### Candidates among crystals of space group P-6m2 for a chosen minimum direct gap

The search covers 12 crystals of space group P-6m2, and ends when a candidate with a minimum direct gap of 8.70 eV, within 0.30 eV, is found. Each GLLB-SC calculation is done in GPAW. Before these calculations, the structures had been relaxed using r2SCAN.

For each candidate, the mean atomic mass is known in advance:

| candidate | mean atomic mass (u) |
|---|---|
| HgPb5S6 | 119.08 |
| SiC | 20.05 |
| SiSn | 73.40 |
| KSrCO3F | 29.39 |
| Ba2TlPCl2 | 96.82 |
| Ca5ZnO6 | 30.15 |
| CsPbHCO3 | 57.30 |
| KCaCO3F | 22.60 |
| MgCdSe2 | 73.66 |
| Mg2PCl | 28.76 |
| MgZnO2 | 30.42 |
| SiGe | 50.36 |

Among crystals of space group P-6m2, a higher mean atomic mass has mostly gone with a smaller minimum direct gap in earlier results. The search uses this to pick the next candidate. The search starts with Ba2TlPCl2, which gives 2.04 eV. As the result is too low, the search moves to a lower mean atomic mass, choosing KCaCO3F (22.60 u). This gives 8.74 eV. That matches the target of 8.70 eV, and the search stops after two runs.